A crystal is sought among 11 crystals of three elements whose volume per atom lies within 0.9 Å³ of 15.9 Å³. The candidates are calculated in turn with r2SCAN, run in the unnamed code.

The search is guided by the mean atomic mass, which is known for all candidates:

| candidate | structure | mean atomic mass (u) |
|---|---|---|
| Pb6TeSe5 | P3m1 | 147 |
| SiCN2 | Pmn2_1 | 17 |
| ZrInNi2 | P6_3/mmc | 81 |
| LiAuSb | half-Heusler | 109 |
| ZrCoF6 | Fm-3m | 33 |
| Hf3CN2 | Cmmm | 96 |
| Zr4C3O | Cmmm | 52 |
| Mn3CdTe4 | P-43m | 98 |
| TaTeO | Cmmm | 108 |
| ZrHf2O6 | P-3m1 | 60 |
| NbVC | I-4m2 | 52 |

For crystals of three elements, earlier results indicate that a higher mean atomic mass mostly goes with a larger volume per atom. The search uses this relation.

The first candidate is Zr4C3O. Its volume per atom comes out as 12.8 Å³. Since the value falls short of the target, we turn to a crystal with a higher mean atomic mass, ZrHf2O6 (60 u). Its result is 10.9 Å³. Against the rule of thumb, ZrHf2O6 lies further from the target than the previous candidate. Factors other than the mean atomic mass also play a part. The search continues. A candidate with a higher mean atomic mass should bring the value up. The next one is ZrInNi2, whose mean atomic mass is 81 u, and it gives 15.9 Å³. Its result lies within the tolerance, so this is the crystal that was looked for.